Calculations with the unnamed plane-wave code, using r2SCAN, are employed to determine the share of B replaced by Al at which the density of B2AsP (P-4m2) equals 3.145 g/cm³ to within 0.050 g/cm³. Calculations are, however, available only at 0, 25, 75 and 100 %, so the answer must be drawn from these settings alone.

The first run, at 0 %, gives 4.188 g/cm³. 75 % is taken next, because the first run, made at the outermost setting, returned a value that was too high and so left only one direction open. The value at 75 % is 3.289 g/cm³. The last step went in the right direction but not far enough, so the next run is at 100 %, further on. It gives 3.061 g/cm³. Thus no available setting reproduces the target of 3.145 g/cm³ to within the tolerance. It lies between the values obtained for the adjacent settings 75 % and 100 %. The closer is 100 %, with 3.061 g/cm³, and interpolating in a straight line between the two gives about 91 %.